Selecting from crystals that contain magnesium on the basis of volume per atom

Among 14 crystals that contain magnesium, we seek one with a volume per atom of 23.29 Å³ to within 0.70 Å³, calculating the volume per atom with PBE in VASP for one candidate at a time. Known values of the mean atomic mass for all candidates are summarised as follows.

```
candidate             mean atomic mass (u)
Mg3Hg4Se5S2 (R3m)                       95
MgGeN2 (R3m)                            31
MgSnTeSe (P3m1)                         87
Mg3SiSn2N6 (P31m)                       35
LiMg2Ga (Heusler)                       31
MgSe (NiAs type)                        52
MgZnHg2Te2Se2 (Pmm2)                   113
Mg2GeSnO6 (Cc)                          34
MgC6 (P6/mmm)                           14
CaMg2AsN (C2/m)                         36
MgAl4CuO8 (F-43m)                       23
MgZnCdS3 (Cmc2_1)                       50
MgMn5Se3S3 (P3m1)                       53
Mg2AsF (R3m)                            36
```

The choice of candidates is guided by the observation, from earlier results for crystals that contain magnesium, that a higher mean atomic mass tends to coincide with a larger volume per atom.

The first candidate, MgAl4CuO8, gives a volume per atom of 9.73 Å³.

With the value too low, a higher mean atomic mass is sought, and MgSnTeSe (87 u) is selected. It returns 34.57 Å³.

A linear estimate from the last two results suggests that the target corresponds to a mean atomic mass near 58 u. The nearest remaining candidate is MgMn5Se3S3, with 53 u, which yields 24.33 Å³.

A linear estimate based on the two latest results gives a mean atomic mass of about 50 u. The closest remaining crystal, MgZnCdS3 (50 u), yields 23.06 Å³.

This crystal thus satisfies the target, and the search ends after four runs in total.